We search among 9 films that contain tellurium for one whose electron affinity equals 4.166 eV to within 0.020 eV. Each candidate is calculated in turn, using PBEsol in Quantum ESPRESSO. Before these calculations, the crystal structures had been relaxed with a different method, namely PBE. The table below lists, for each candidate, the band gap obtained in earlier calculations.

| candidate | crystal structure | film | band gap (eV) |
|---|---|---|---|
| GeTe(11-20) | R3m | 8.5 Å | 0.6 |
| Cd3TeSeS(100) | Imm2 | 4.4 Å | 1.6 |
| In2TeC(11-20) | R3m | 8.0 Å | 0.6 |
| Cd3Te2Se(010) | Imm2 | 13.8 Å | 1.0 |
| BeTe(11-20) | wurtzite | 8.0 Å | 2.4 |
| Sr3Cd3Ge3Te8Se4(100) | – | 13 Å, Se at the surface | 0.7 |
| CdTe(110) | – | 12 Å, Te at the surface | 1.2 |
| MgHgTeSe(11-20) | R3m | 13.5 Å | 0.9 |
| Pb3TeSe2(100) | Immm | 8.9 Å | 0.8 |

Earlier results for films that contain tellurium show that those with a larger band gap mostly have a smaller electron affinity. This trend guides the choice of which candidate to try next.

1. Our first calculation is for Pb3TeSe2(100), and it returns an electron affinity of 3.881 eV.
2. Being below the target, the result points toward a smaller band gap, so we calculate GeTe(11-20) (0.6 eV) and find 4.159 eV.

Because this result meets the target of 4.166 eV within the tolerance, this crystal is the one the search was after.